Which biaxial strain in the (100) plane brings the band gap of Sr2SnO4 (I4/mmm) to 2.75 eV? We accept anything within 0.03 eV. To find out, we run PBE in FLEUR. The geometries were fixed in advance. They had been relaxed with PBEsol. There are runs at -2.4, -1.2, 0, +1.2 and +2.4 %. Those are the only settings we can use.

First try: 0 %. That gives 2.91 eV. Too high. With only one point, the direction is unclear. A second run at +1.2 % gives 2.76 eV. That result falls inside the tolerance. The search ends here, with two runs in total.